**Adjusting pressure to reach a target density in KIn9Co2 (P6/mmm)**

At which pressure does the density of KIn9Co2 (P6/mmm) come to 7.09 g/cm³, to within 0.01 g/cm³? This question is addressed through r2SCAN calculations carried out in the unnamed plane-wave code. The runs are restricted to 0, 0.5, 1 and 2 GPa, and no other settings are available.

The initial run was made at 0 GPa and produced 7.04 g/cm³. Because pressure raises the density, a value that is too low indicates which side of the range to pursue. The run at 0.5 GPa was chosen on that basis and yields 7.09 g/cm³. The tolerance is met, and the search is accordingly closed.